Finding the strain along [010] under uniaxial stress that gives SrSnO3 (Imma) a chosen minimum direct gap

For SrSnO3 (Imma) we are looking for the strain along [010] under uniaxial stress that gives a minimum direct gap of 1.866 eV, with a tolerance of 0.008 eV. The calculations use PBEsol in VASP. The list of possible settings is short: 0, +1.2, +2.4 and +3.6 %. Nothing outside that list can be run.

The first run is at 0 %, and it gives 1.922 eV. Starting at the edge of the available settings gave a value above what we want. Nothing lies past that edge, so the search can only continue inward, with +2.4 %. That run gives 1.817 eV.

A straight line through the two most recent points crosses the target at about +1.3 %. Running at the nearest setting, +1.2 %, gives 1.868 eV. That is within the tolerance of the target, so the search ends here.